Our question: at what biaxial strain in the (001) plane does the band gap of SrTiO3 (cubic perovskite) reach 1.75 eV, within 0.01 eV? We answer it with PBE calculations in PySCF 2.15.1. Keep in mind where the structures come from. They were relaxed earlier with PBEsol. The answer must come from the settings we can actually run. Those are 0, +1.5, +3 and +4.5 %, and only those.

We begin with a run at 0 %. It returns 1.83 eV.
The first run sat at the edge of the available settings. Its result was too high, so every remaining candidate lies on one side. We try +3 % and get 1.69 eV.
From a straight line through the last two results, we expect the target near +1.7 %. The nearest setting on offer is +1.5 %. There we get 1.75 eV.
The result lies within the tolerance. The search is over after three runs.